We want to find the pressure at which the density of ZrPt3Si3Ge (Pm) reaches 10.966 g/cm³, within 0.040 g/cm³. To answer this, we run PBEsol calculations in Quantum ESPRESSO. The settings open to us are limited to 0, 4, 8 and 12 GPa, so only these can be considered.

We start with 12 GPa and obtain 11.756 g/cm³. We know that pressure raises the density. With the current value too high, this points to 8 GPa as the next setting, and the run there gives 11.517 g/cm³.

A linear estimate from the last two runs points to about −1.2 GPa. The nearest setting we can use is 0 GPa, and it gives 10.976 g/cm³. With 10.976 g/cm³ at 0 GPa, the target of 10.966 g/cm³ is met. This took three runs in all.